At which strain along [100] under uniaxial stress does the density of Ni2Cu3 (C2/m) reach 8.906 g/cm³, within 0.008 g/cm³? Calculations with EAM in LAMMPS are used to find it. The choice of setting is restricted to -3, -2, -1 and 0 %.

Starting at -2 % gives 8.923 g/cm³. The current value is too high. Since stretching a crystal usually lowers its density, the next run uses -1 %, which gives 8.884 g/cm³. The target, 8.906 g/cm³, lies between the results for -2 % and -1 %, which are adjacent settings. Both miss the tolerance. Closest: -2 % (8.923 g/cm³). A straight line between the two points gives about -1.6 %.